At which strain along [001] under uniaxial stress does the density of NbAl3 (I4/mmm) reach 4.481 g/cm³, within 0.006 g/cm³? To answer this, calculations with PBEsol in SIESTA are run at several settings. A run is possible at each of 0, +1.2, +2.4 and +3.6 %, and these are the only settings we can use.

At 0 %, the initial run gives a value of 4.607 g/cm³.

The result up to this point is too high. It is known that stretching a crystal usually lowers its density, so the setting has to be shifted accordingly, and with +2.4 % the calculation gives 4.524 g/cm³.

A linear estimate from the last two runs places the target at roughly +3.6 %, so the next run is at the nearest available setting, +3.6 %. It gives 4.482 g/cm³.

Since this is within the tolerance, no further runs are needed, and the search ends after three runs.

The following table brings together all of these runs and keeps them in the order in which they were made.

<table>
<tr><th>strain (%)</th><th>density (g/cm³)</th></tr>
<tr><td>0</td><td>4.607</td></tr>
<tr><td>2.4</td><td>4.524</td></tr>
<tr><td>3.6</td><td>4.482</td></tr>
</table>